The aim here is to find the biaxial strain in the (10-10) plane at which CoRh (WC type) attains a minimum optical phonon frequency of 145.45 cm⁻¹, to within 2.00 cm⁻¹. The minimum optical phonon frequency is computed with SevenNet-l3i5 in SevenNet. It should be kept in mind that the calculations were restricted to -2.4, -1.2, 0, +1.2 and +2.4 %.

At 0 %, the initial run returns 138.33 cm⁻¹. As the result is too low and the direction of change is not yet known, a second calculation at -1.2 % follows, giving 146.44 cm⁻¹. This meets the target of 145.45 cm⁻¹ within the tolerance, which concludes the search after two runs.